**Which of the point defects in crystals that contain titanium has the wanted gap between filled and empty levels**

We look for a crystal with a gap between filled and empty levels of 4.692 eV within 0.200 eV among 12 point defects in crystals that contain titanium. Each candidate gets its own HSE06 calculation in the unnamed plane-wave code.

Earlier calculations supply the distance to the site's neighbours for all candidates. We list them in the table below.

```
candidate,crystal structure,defect,mean distance to neighbours (Å)
BaTiO3,R3m,25% Si,2.09
CaTiGeO5,C2/c,"S-doped, cell of 32 atoms",2.11
Zr3TiO8,P-43m,"Hf-doped, cell of 48 atoms",1.99
SrTiO3,I4/mcm,"Se-doped, cell of 40 atoms",2.34
Ti4Bi2O11,C2/m,"P-doped, cell of 34 atoms",2.20
Sr3Ti2O7,I4/mmm,"P-doped, cell of 48 atoms",2.34
TiS2,I4_1/amd,"Zr-doped, cell of 24 atoms",2.54
MgTiNi2Sb2,I-42d,12.5% Te,2.83
TiO2,I4_1/amd,"P-doped, cell of 30 atoms",2.36
TiFe4Si3,P4/mmm,"Ge-doped, cell of 32 atoms",2.39
TiZnO3,R-3,25% Cd,2.29
TiAl2O5,Cmcm,"Se-doped, cell of 48 atoms",2.35
```

Earlier results for point defects in crystals that contain titanium show that those with a larger distance to the site's neighbours mostly have a smaller gap between filled and empty levels. We use this to guide the choice.

1. A first calculation for P-doped Ti4Bi2O11 yields 1.205 eV.
2. Too low, so we turn to a smaller distance to the site's neighbours and pick BaTiO3 with 25% Si (2.09 Å). The result is 4.606 eV.

The result satisfies the target 4.692 eV, so the search ends here. It takes two runs.